We wish to know the strain along [010] under uniaxial stress at which the density of BaTiO3 (Amm2) comes to 5.554 g/cm³, give or take 0.010 g/cm³. Calculations with PET-OMat-S, carried out in UPET, will settle the question. The calculations can be carried out only at the following settings: -1.5, 0, +1.5 and +3 %.

The first run, at 0 %, gives 5.700 g/cm³. It is known that stretching a crystal usually lowers its density. With the present result too high, that points us towards +1.5 %, and the calculation there gives 5.627 g/cm³. A straight line through the last two runs reaches the target at about +3.0 %. The nearest available setting is +3 %, which gives 5.550 g/cm³. We are within the tolerance, so the search is complete.

All of the calculations discussed so far are summarised below, in the order in which they were made.

```
strain (%)  density (g/cm³)
0                     5.700
1.5                   5.627
3                     5.550
```